A target band gap among crystals that contain tin

We have 9 crystals that contain tin. We want one with a band gap of 3.05 eV, give or take 0.10 eV. Each candidate is calculated in turn with PBEsol in GPAW 26.7.0.

Previous calculations already give one property for each candidate. That property is the formation energy. The table shows it.

```
candidate           formation energy (eV/atom)
Si8GeSn3 (Cm)                             0.12
Cs2SnPbCl6 (P4/m)                        -1.53
SrLa2Sn3O9 (P-3m1)                       -2.19
Hf2SnO6 (C222)                           -2.53
ZnCd2Sn3O6 (Cm)                          -1.27
ZrSi2SnO8 (Pm)                           -2.52
InNiCuSn (F-43m)                          0.32
InCuSn2 (Pmma)                            0.06
Cd2SnO4 (spinel)                         -1.27
```

For crystals that contain tin, formation energy and band gap tend to move in opposite directions. A higher formation energy mostly means a smaller band gap. This trend steers the search.

First candidate: ZnCd2Sn3O6, with a band gap of 1.06 eV. Too low. The next choice is Hf2SnO6, whose formation energy is lower, at -2.53 eV/atom. Its result is 3.69 eV. The linear estimate from the last two results is a formation energy of about -2.22 eV/atom. Among the remaining candidates, SrLa2Sn3O9 is nearest, with -2.19 eV/atom. The result is 0.00 eV. Linear estimate from the last two results: formation energy about -2.47 eV/atom. Closest remaining candidate ZrSi2SnO8 (-2.52 eV/atom) gives 3.03 eV. This is the crystal we wanted. No further candidates are needed.